Setting the elastic constant C12 of LiI (rock salt) by means of the pressure

At what pressure does the elastic constant C12 of LiI (rock salt) come to 13.80 GPa, within 0.50 GPa? Calculations with PBEsol in VASP provide the answer. Only a fixed set of settings could be run, namely 0, 1.5, 3 and 6 GPa.

The starting point was 0 GPa, where the value came out as 12.70 GPa. Since the first result, taken at the outermost setting, was too low, only one direction was left to explore. The next run used 3 GPa and returned 17.96 GPa. Since the target falls between the values at 0 GPa and 3 GPa, the next run was at 1.5 GPa, between the two. The result was 15.40 GPa. This search found no suitable setting. For the neighbouring settings 0 GPa and 1.5 GPa, the results lie on either side of 13.80 GPa, each outside the tolerance. I take 0 GPa, at 12.70 GPa, as the closest, and linear interpolation suggests about 0.6 GPa.